Which of 10 crystals of three elements comes to a minimum direct gap of 1.44 eV, give or take 0.20 eV? To find out, PBE+D3 calculations in PySCF are run for one candidate at a time. Before these calculations, each structure was relaxed with PBE.

The candidates are listed below together with their known mean atomic mass.

```
candidate       mean atomic mass (u)
Ga2AsP (P3m1)                  61.34
Sr2H3I (P-3m1)                 50.86
KAuS5 (Ibam)                   56.62
Si3SnO8 (Immm)                 27.58
BaLiP (P-6m2)                  58.41
CsBiF6 (R-3)                   56.98
Al2AsP (P3m1)                  39.96
GaAlN2 (P3m1)                  31.18
SrClF (P4/nmm)                 47.36
CaClF (P4/nmm)                 31.51
```

Among crystals of three elements, a higher mean atomic mass has generally gone together with a smaller minimum direct gap in earlier results, which helps to decide which candidate to try.

1. First to be calculated is CaClF, which comes out at 6.13 eV.
2. To bring the result down, a crystal with a higher mean atomic mass is needed, and Ga2AsP, with a mean atomic mass of 61.34 u, gives 0.66 eV.
3. A linear estimate through the previous two points places the target at a mean atomic mass near 57.09 u. Of the untried candidates, CsBiF6 with 56.98 u lies closest and comes out at 2.75 eV.
4. As the result is too high, the search moves to a higher mean atomic mass and takes BaLiP (58.41 u), which comes out at 0.76 eV.

After four runs, the closest result remains that of BaLiP, at 0.76 eV. The search rule and the values obtained so far indicate that the wanted crystal has a mean atomic mass between 56.98 u and 58.41 u, and as no untried candidate lies in that range, the search ends without a match.